Young's modulus of crystals that contain tungsten: locating a target value

Search among 8 crystals that contain tungsten for a Young's modulus of 648 GPa, within 8 GPa. Each candidate is calculated separately with PBEsol, using the unnamed code.

Earlier calculations give the volume per atom for each candidate, as listed below.

| candidate | volume per atom (Å³) |
|---|---|
| WMo3C4 (Imm2) | 10.2 |
| TiIr2WO8 (Immm) | 10.7 |
| TaCuW2 (F-43m) | 15.3 |
| HfWC (P3m1) | 13.8 |
| TaAl10W (P312) | 15.5 |
| TaWSi2Ge2 (Amm2) | 14.6 |
| TiTaW (Imma) | 16.6 |
| Ti3W5 (R32) | 15.9 |

For crystals that contain tungsten, earlier results indicate that the Young's modulus is mostly lower where the volume per atom is larger. The choice of candidates follows this trend.

For TaAl10W, the first candidate, the calculated Young's modulus is 224 GPa.

Too low, so a smaller volume per atom is chosen: WMo3C4, at 10.2 Å³. Result: 653 GPa.

This is the crystal that was looked for. The search took two runs.